Finding a target band gap among crystals of space group C2/c

Goal: a band gap of 5.7 eV, to within 0.2 eV. The candidates are 12 crystals of space group C2/c. LAK calculations in VASP 6.6.1 are run for one at a time. Structure relaxation was done separately, with PBEsol.

Known beforehand is the mean atomic mass of each candidate:

```json
[
  {"candidate": "AlIn2N3", "mean atomic mass (u)": 50},
  {"candidate": "Pb2TeSe5", "mean atomic mass (u)": 117},
  {"candidate": "NaNiTe2", "mean atomic mass (u)": 84},
  {"candidate": "Sr2TeO5", "mean atomic mass (u)": 48},
  {"candidate": "AuSn2Sb2", "mean atomic mass (u)": 136},
  {"candidate": "AgSe", "mean atomic mass (u)": 93},
  {"candidate": "LiNbO3", "mean atomic mass (u)": 30},
  {"candidate": "CoNiRuGe6", "mean atomic mass (u)": 73},
  {"candidate": "MgSiO3", "mean atomic mass (u)": 20},
  {"candidate": "LiSbS2", "mean atomic mass (u)": 48},
  {"candidate": "Pb2TeO5", "mean atomic mass (u)": 78},
  {"candidate": "ScTaO4", "mean atomic mass (u)": 48}
]
```

The choice is guided by earlier results. In crystals of space group C2/c, a higher mean atomic mass mostly comes with a smaller band gap.

Candidate one is ScTaO4. Its calculated band gap is 4.4 eV.

Too low. We move to a lower mean atomic mass and pick LiNbO3 (30 u). The result is 4.2 eV.

The result for LiNbO3 moved away from the target. The rule of thumb failed here. Mean atomic mass is not all that counts. The search goes on. A value below the target calls for a crystal with a lower mean atomic mass. The choice falls on MgSiO3 (20 u), which yields 5.7 eV.

Close enough. This is the crystal with a result near 5.7 eV, and no more candidates are needed.